Reaching a set mean nearest-neighbour distance in VNi3 (I4/mmm) by varying the pressure

Goal: find the pressure at which VNi3 (I4/mmm) has a mean nearest-neighbour distance of 2.454 Å (±0.001 Å). All runs used PBEsol in VASP. Runs are only available at 0, 1.5, 3, 4.5 and 6 GPa.

I started at 3 GPa and got 2.451 Å. So far the result is too low. Because pressure usually brings the atoms closer together, the setting moves to 0 GPa, which gives 2.461 Å. Drawing a straight line through the last two results gives about 2.1 GPa. At 1.5 GPa, the closest setting, the result is 2.456 Å. 1.5 GPa and 3 GPa sit next to each other and their results straddle 2.454 Å, but both fall outside the tolerance. The nearer one is 1.5 GPa, at 2.456 Å. A linear estimate between them gives roughly 2.1 GPa.